Dependence of the strain normal to the plane of CaF2 (fluorite) on biaxial strain in the (001) plane

Calculations with PBEsol in VASP 6.6.1 are used to determine the biaxial strain in the (001) plane at which CaF2 (fluorite) has a strain normal to the plane of -1.3 %, within 0.1 %. Calculations are available only at -2.4, -1.2, +1.2 and +2.4 %, so the question can be answered only for these settings.

A first calculation is made at -1.2 % and gives 0.7 %.

It is known that a crystal that is stretched in a plane usually gets thinner across it. With the current value too high, the search therefore continues at +2.4 %, where the result is -1.3 %. Since the target of -1.3 % is met within the tolerance, the search stops here.